We screen 8 tin-doped crystals for a substitution energy of 2.0 eV, within 0.1 eV, calculating one candidate after another with PET-MAD-S 1.6 in UPET 0.3.1.

Earlier calculations provide the changes in volume per atom below for the candidates.

```
candidate      crystal structure                      defect  change in volume (%)
GaAlAs2                      R3m  Sn-doped, cell of 28 atoms                   1.9
Al4Ga2As5P                    Cm  Sn-doped, cell of 36 atoms                   1.6
SiGe2Pb                      R3m  Sn-doped, cell of 28 atoms                  -0.8
Pb2Bi2Te5                     Cm  Sn-doped, cell of 36 atoms                  -0.4
Mg2AlIn                     P2/m  Sn-doped, cell of 32 atoms                   1.3
Al3Ga3SbAs3P2               P31m  Sn-doped, cell of 36 atoms                   1.4
CuSbS2                      Pnma  Sn-doped, cell of 32 atoms                   0.2
Nb                           bcc  Sn-doped, cell of 32 atoms                   0.5
```

Earlier results for tin-doped crystals show that those with a larger change in volume per atom mostly have a higher substitution energy, which guides the choice.

The search begins with Sn-doped CuSbS2, at -0.3 eV.

Too low, so we move to a larger change in volume per atom: Sn-doped GaAlAs2, with 1.9 %, gives 2.0 eV.

This crystal satisfies the target within tolerance and is the one sought.